At which pressure does the density of Zr2Nb3N5 (R-3m) reach 7.890 g/cm³, within 0.006 g/cm³? Calculations with r2SCAN in the unnamed plane-wave code answer this. We can compute results at 0, 1.5, 3 and 4.5 GPa, and at no other setting.

We start at 0 GPa. The result is 7.852 g/cm³. The value so far is too low. It is known that pressure raises the density. The next run therefore used 3 GPa and gave 7.930 g/cm³. The last two runs suggest, on a straight line, about 1.5 GPa. So the next run is at 1.5 GPa, the nearest setting. It gives 7.891 g/cm³. The value falls within the tolerance. The search took three runs in all.